At which share of S replaced by Te does the lattice parameter b of PdSeS (Pca2_1) reach 6.276 Å, within 0.030 Å? You answer this with PBEsol calculations in VASP 6.6.1. Only the settings 0, 25, 75 and 100 % are available for runs.

At 25 %, the first calculation yields 5.680 Å. The result falls short of the target. A second run at 75 % shows the direction and gives 6.268 Å. That meets the target within the tolerance. The search ends here, after two runs.